The search covers 11 crystals that contain aluminium. Target: a band gap of 1.8 eV, tolerance 0.1 eV. Each candidate is calculated separately with PBEsol in FLEUR. The geometries used here come from an earlier relaxation with PBE. The candidates and their known mean atomic mass values are as follows.

```
candidate           mean atomic mass (u)
GaAlN2 (I4_1/amd)                   31.2
Al2AsP (Pmc2_1)                     40.0
Al4CuIr (P4/mmm)                    60.6
Al5InN6 (P31m)                      27.8
Al2InSb3 (P3m1)                     89.0
SrAl2In2 (Imm2)                     74.2
EuZnAlP2 (P2/m)                     61.3
AlGaO3 (R-3)                        28.9
BaHfAl2O6 (P4/mmm)                  46.6
Al3Ge (P6_3/mmc)                    38.4
Al3As2P (P3m1)                      43.6
```

The choice of candidate follows a trend seen in earlier results for crystals that contain aluminium. There, a higher mean atomic mass mostly comes with a smaller band gap.

The search starts with EuZnAlP2, which gives 0.0 eV. Since the value falls short of the target, GaAlN2 is chosen next for its lower mean atomic mass of 31.2 u. Result: 1.8 eV. This is the crystal sought, and the search ends.